Locating the strain along [110] under uniaxial stress that yields a desired Fermi velocity for Rh (fcc)

This section locates the strain along [110] under uniaxial stress at which the calculated Fermi velocity of Rh (fcc) equals 6.131 ×10⁵ m/s, within 0.008 ×10⁵ m/s. All runs use PBEsol in the unnamed code. Runs can be carried out only at -1, 0, +1 and +2 %, with no intermediate settings.

At 0 %, the initial calculation yields 6.187 ×10⁵ m/s. Too high, but a single point leaves the direction open, so a second run follows at +2 %. It yields 6.047 ×10⁵ m/s. A linear estimate from the last two points places the target near +0.8 %. We run the closest setting, +1 %, and obtain 6.131 ×10⁵ m/s. No further adjustment is required, as this result meets the tolerance.